## Finding the biaxial strain in the (0001) plane that gives SiGe (wurtzite) a chosen mean nearest-neighbour distance

We want the biaxial strain in the (0001) plane that brings the mean nearest-neighbour distance of SiGe (wurtzite) to 2.429 Å. A deviation of up to 0.001 Å is accepted. The runs use PBEsol, in GPAW 26.7.0. Bear in mind that the runs are limited to 0, +1.2, +2.4 and +3.6 %.

To begin, we take 0 %. This yields 2.401 Å. The current value is too low. It is known that stretching a crystal usually moves its atoms apart. This points towards +1.2 %, which gives 2.421 Å. Closer, but not there yet. Going further, to +2.4 %, gives 2.425 Å. On a straight line through the last two results, the target lies at about +3.6 %. At +3.6 %, the nearest available setting, we get 2.429 Å. That lies within the tolerance. The search is complete after four runs.